### Tuning the volume per atom of GeC (R-3m) by biaxial strain in the (0001) plane

This section determines, by calculation with PBE+D3(BJ) in VASP, the biaxial strain in the (0001) plane that gives GeC (R-3m) a volume per atom of 12.270 Å³ to within 0.050 Å³. At settings other than -2.4, -1.2, 0, +1.2 and +2.4 %, no runs could be done.

The first run, at 0 %, gives 12.536 Å³. The current result is too high, and stretching a crystal usually gives it more volume. This fixes the side on which the next setting is chosen. At -1.2 % the calculation gives 12.264 Å³. The result therefore agrees with the target of 12.270 Å³ within the tolerance, and no further run is needed.